This memo tracks a search: for Si2SnC (Pmm2), what pressure brings the lattice parameter b to 3.8856 Å within 0.0030 Å? Each run uses PBEsol in VASP 6.6.1. For this study, runs are limited to 0, 2.5, 5 and 10 GPa, with nothing in between.

Our first run is at 0 GPa. It comes out at 3.9225 Å. So far the result is too high. We know that pressure usually shortens the lattice parameters, so that points to 5 GPa as the next setting. It gives 3.8873 Å. The search ends here, since this is within the tolerance. Total: two runs.